# A target band gap among crystals of space group I4_1md

Among 11 crystals of space group I4_1md I want to find one with a band gap of 3.35 eV, within 0.10 eV. The band gap is computed with HSE06 in VASP 6.6.1 for one candidate after another. Before these calculations, the structures had been relaxed with another method, namely r2SCAN. Each candidate comes with a known mean atomic mass, given in this table.

```
candidate	mean atomic mass (u)
NiAsO4	33
TaS	107
WAs	129
NbS	62
TiSiO4	23
NbAs	84
BaPdTe	124
Ga2TeS2	66
WSiO4	46
RuWO4	58
MoAs	85
```

I rely on a pattern seen earlier for crystals of space group I4_1md: those with a higher mean atomic mass mostly show a smaller band gap. I start with TaS, whose band gap comes out at 0.00 eV. Since the value lies below the target, I choose a crystal with a lower mean atomic mass. This is TiSiO4 (23 u), which gives 3.37 eV. This is near enough to 3.35 eV, and I take this crystal as the one sought.